Question: at which strain along [001] under uniaxial stress does the mean nearest-neighbour distance of TiAl3 (I4/mmm) reach 2.7117 Å, within 0.0005 Å? We answer this with PBE calculations in VASP 6.6.1. Runs can be done at -0.8, 0, +0.8 and +1.6 % and nowhere else. Any answer has to come from one of these settings.

Run 1 is at 0 % and gives 2.7180 Å. Too high so far. We do not yet know which way to move, so we test −0.8 %. This gives 2.7216 Å. Drawing a straight line through the last two results gives about +1.40 %. The next run is at +1.6 %, the nearest option. The result is 2.7118 Å. This value is close enough to the target of 2.7117 Å. The search took three runs.